# Tuning the mean nearest-neighbour distance of LuTaO4 (P-4m2) by pressure

This search looks for the pressure at which the mean nearest-neighbour distance of LuTaO4 (P-4m2) hits 2.080 Å to within 0.001 Å, using PBE as implemented in GPAW 26.7.0. Calculations can be done at 0, 5, 10, 15 and 20 GPa, and at no other setting.

Starting point: 15 GPa, which gives 2.074 Å.

Our last value was too low, and since pressure usually brings the atoms closer together, we know where to look next. The run at 5 GPa gives 2.081 Å.

That meets the target of 2.080 Å within the tolerance, so no further runs are needed.

By interpolation between the runs, 2.080 Å exactly corresponds to about 6.43 GPa.